## Search over strain along [010] under uniaxial stress for a wanted transverse strain of SiC (Imm2)

Which strain along [010] under uniaxial stress gives SiC (Imm2) a transverse strain of 0.166 % within 0.020 %? Runs with Tersoff in LAMMPS answer this. Of all settings, only -1.5, -0.75, +0.75 and +1.5 % can be used for runs.

The first run, at +0.75 %, gives -0.088 %.

As a crystal that is stretched in one direction usually shrinks across it, a value that is too low points to -1.5 %. That run gives 0.167 %. The search is complete after two runs, as this result lies within tolerance.